Among 13 crystals that contain zirconium, I look for one with a band gap of 2.0 eV, within 0.1 eV, calculating one candidate at a time with LDA in GPAW. The structures come from an earlier relaxation with PBEsol, not with the method used here. Each candidate's mean atomic mass, already known beforehand, is in the table below.

| candidate | structure | mean atomic mass (u) |
|---|---|---|
| ZrHfSi2Se2 | Imma | 80.64 |
| ZrHfO4 | P2_1/c | 55.62 |
| ZrSi3O8 | P2/m | 25.29 |
| ZrTi2Pb3O9 | P4mm | 63.50 |
| CaZrPd4Bi2 | R-3m | 121.87 |
| Sr2ZrSnO6 | I4/m | 48.12 |
| Ba2ZrPbO6 | P4/mmm | 66.91 |
| ZrTiO4 | Pmma | 33.85 |
| Zr3Hf2Ga | P-6m2 | 116.73 |
| Zr3TiS8 | Pmm2 | 48.17 |
| Sr2ZrTiSe6 | P4/mmm | 78.82 |
| ZrSiSn2O8 | Cmm2 | 40.39 |
| ZrHfAs4 | Pmn2_1 | 94.90 |

I let earlier results for crystals that contain zirconium guide the choice. In those, the band gap is mostly smaller where the mean atomic mass is higher.

1. For ZrHfSi2Se2, the first candidate, the band gap comes out at 0.0 eV.
2. The result falls short, so a crystal with a lower mean atomic mass comes next. For ZrTiO4 (33.85 u) I get 2.0 eV.

It falls within the tolerance, so this crystal is the one, found after two runs.